### Finding a target mean nearest-neighbour distance for RbZr2InO6 (I-42m) by varying the pressure

Using revPBE in SIESTA, we calculate the mean nearest-neighbour distance of RbZr2InO6 (I-42m) at several settings of the pressure, looking for the one that gives 2.200 Å within 0.002 Å. Runs are available at 0, 2, 4 and 6 GPa and at no other settings.

A first calculation at 6 GPa yields 2.189 Å. The result is too low, and pressure usually brings the atoms closer together. Following that, we choose 4 GPa for the next run and obtain 2.197 Å. The last step went the right way but not far enough, so we go further, to 0 GPa. This gives 2.213 Å. The target lies between the results at 0 GPa and 4 GPa, so we try 2 GPa, which lies between them. It gives 2.205 Å. None of the available settings gives a result within the tolerance. The target of 2.200 Å falls between the results for 2 GPa and 4 GPa, which are neighbours. The closest is 4 GPa, with 2.197 Å. Linear interpolation between the two results suggests the target would be met at about 3.2 GPa.